Which of 11 crystals that contain sulfur has a minimum direct gap of 2.76 eV, to within 0.10 eV? To answer this, the minimum direct gap is calculated for one candidate at a time, with HSE06@PBE in GPAW. All structures had first been relaxed with PBEsol, and the calculations were then done on them.

For each candidate we already know the mean atomic mass, as listed below.

| candidate | structure | mean atomic mass (u) |
|---|---|---|
| LiTaS2 | P6_3/mmc | 63.00 |
| Rb2GeS3 | C2/m | 56.62 |
| ZrHfS4 | P2_1/m | 66.33 |
| LuSF | R-3m | 75.34 |
| CdPbS2 | Pmmn | 95.93 |
| Na2SO4 | Cmcm | 20.29 |
| Pb2SeS | P4/nmm | 131.36 |
| SnSeS | P1 | 76.58 |
| Mg3Se2S | Cmc2_1 | 43.82 |
| ZnGaPS | R3m | 49.53 |
| Ba3Nb4Pb3S16 | C2/m | 73.78 |

For crystals that contain sulfur, previous results indicate that the minimum direct gap is mostly smaller where the mean atomic mass is higher. The search makes use of this when choosing the next crystal.

Starting with LiTaS2, we obtain a minimum direct gap of 2.13 eV. That is too low, so the next candidate is a crystal with a lower mean atomic mass: ZnGaPS, whose mean atomic mass is 49.53 u. It gives 2.78 eV. This crystal meets the requirement, and the search is complete.